# Tuning the minimum direct gap of BaTiO3 (cubic perovskite) by isotropic strain

At which isotropic strain does the minimum direct gap of BaTiO3 (cubic perovskite) reach 1.79 eV, within 0.01 eV? Calculations with PBE in the unnamed plane-wave code answer the question. Calculations are available only at 0, +0.6, +1.2, +1.8, +2.4 and +3 %.

Starting at 0 %, the result is 1.90 eV. The search began at the end of the range of settings, where the result came out too high. This leaves settings on one side only. With +0.6 % the calculation gives 1.88 eV.

On a straight line through the last two runs, the target falls at roughly +3.30 %. The next run is therefore at +3 %, which gives 1.78 eV. That is close enough to the target of 1.79 eV, and the search stops here.

The following table gives every run mentioned above, listed in the order they were made.

| strain (%) | minimum direct gap (eV) |
|---|---|
| 0 | 1.90 |
| 0.6 | 1.88 |
| 3 | 1.78 |